Using VASP at the PBE+rVV10L level, we searched for the pressure giving CsAgO (I4/mmm) a band gap of 1.345 eV, within 0.020 eV. Before the calculations, the structures were relaxed using PBEsol. We can carry out calculations at 0, 2, 4 and 6 GPa, and at no other settings.

The first run, at 0 GPa, gives 1.441 eV. Starting from an extreme setting gave a value above the target. That leaves only the settings on one side, and 2 GPa comes next, at 1.346 eV. This is close enough to 1.345 eV, and the search ends after two runs.